For Al5GaN6 (Cm), the strain along [001] under uniaxial stress was sought at which the volume per atom equals 10.573 Å³ to within 0.008 Å³, using UPET with PET-MAD-S 1.6. Of all conceivable settings, runs are possible only at -1, 0, +1 and +2 %.

An initial calculation at -1 % resulted in 10.527 Å³.
It is known that stretching a crystal usually gives it more volume. Because the current value is too low, 0 % was chosen next, and it yielded 10.578 Å³.
The required value of 10.573 Å³ is reproduced within the tolerance. No further settings were tried.